## Finding the pressure that gives C11F7 (C2/m) the wanted lattice parameter c

We looked for the pressure at which the lattice parameter c of C11F7 (C2/m) comes to 12.68 Å, give or take 0.05 Å. All runs were done with rVV10 in the unnamed plane-wave code. Runs exist for 0, 2, 4 and 8 GPa and for no other settings.

We start at 0 GPa, which gives 13.10 Å. So far the result is too high. We know that pressure usually shortens the lattice parameters, so the search moves to 2 GPa. That run gives 12.68 Å. That counts as a match for the target, and the search ends here after two runs.